CoNiMo2Si2 (R-3m): finding the biaxial strain in the (0001) plane that gives a target density of states near the Fermi level

At which biaxial strain in the (0001) plane does the density of states near the Fermi level of CoNiMo2Si2 (R-3m) come to 0.600 states/eV per atom, within 0.005 states/eV per atom? This is determined here by calculations with PBEsol, carried out in VASP. Only the settings -1, 0, +1 and +2 % were available for the runs.

The first run, at 0 %, gives 0.665 states/eV per atom. To learn which way the value moves, a second run is made at +1 %, since the result so far is too high. This run gives 0.631 states/eV per atom. A straight line through the last two runs reaches the target at about +1.9 %. The nearest available setting is +2 %, which gives 0.598 states/eV per atom. Since this falls within the tolerance, the search is finished.